Out of 9 crystals of the CsCl type, we want the one with a minimum direct gap of 3.24 eV within 0.20 eV. The minimum direct gap comes from G0W0@PBE calculations in VASP, done candidate by candidate. The atomic positions and cell shapes used here were obtained earlier with PBE. Each candidate's mean atomic mass is known in advance and given below.

| candidate | mean atomic mass (u) |
|---|---|
| CsI | 130 |
| KI | 83 |
| InBr | 97 |
| CsBr | 106 |
| TlBr | 142 |
| RbBr | 83 |
| CsCl | 84 |
| KBr | 60 |
| RbF | 52 |

For crystals of the CsCl type, earlier results show a minimum direct gap that is mostly smaller where the mean atomic mass is higher. We let this guide which candidate to try.

1. We start with KBr, which gives 6.56 eV.
2. The result is above the target. We move to a higher mean atomic mass and pick CsBr (106 u), which gives 6.60 eV.
3. With CsBr we went further from the target instead of closer. The mean atomic mass clearly does not decide everything, but we continue. To bring the value down we choose a higher mean atomic mass: TlBr has 142 u and gives 3.12 eV.

That is within the tolerance, so this is the crystal we were looking for.